Here the task is to pick, out of 14 crystals that contain indium, one whose bulk modulus is 127.17 GPa, within 4.00 GPa. Each candidate is run separately with SevenNet-l3i5 in SevenNet 0.13.0. Based on earlier calculations, the candidates have the following mean nearest-neighbour distance:

| candidate | structure | mean nearest-neighbour distance (Å) |
|---|---|---|
| ScInO3 | Cm | 2.08 |
| AlIn4SbAs4 | Cm | 2.62 |
| Sc3In5N8 | P-42m | 2.13 |
| In5Sb2As2P | Imm2 | 2.69 |
| Ga2In3AsP4 | R3m | 2.47 |
| Al2In2Sb3P | Pmm2 | 2.62 |
| Al3InN4 | Cmmm | 2.08 |
| ScInO3 | cubic perovskite | 2.20 |
| InCoAu | P6_3/mmc | 2.67 |
| In6As5P | P3m1 | 2.65 |
| AlGaInN3 | P3m1 | 1.96 |
| AlGaIn3N5 | Cm | 2.01 |
| In2CO | P-6m2 | 2.26 |
| GaInAg2O4 | P2/m | 2.08 |

The choice is guided by a trend seen in earlier results for crystals that contain indium: a larger mean nearest-neighbour distance mostly goes with a lower bulk modulus.

First up is In5Sb2As2P, which gives 43.36 GPa.

Since the result is below the target, I picked In2CO, with a smaller mean nearest-neighbour distance of 2.26 Å, and got 112.30 GPa.

Based on a straight line through the previous two results, a mean nearest-neighbour distance of about 2.17 Å should do it. That makes ScInO3 (cubic perovskite) (2.20 Å) the best choice left, and it gives 120.56 GPa.

A straight line through the last two results puts the target at a mean nearest-neighbour distance of about 2.15 Å. Of those left, Sc3In5N8 comes nearest (2.13 Å), and it gives 126.11 GPa.

This crystal matches 127.17 GPa within tolerance, which ends the search.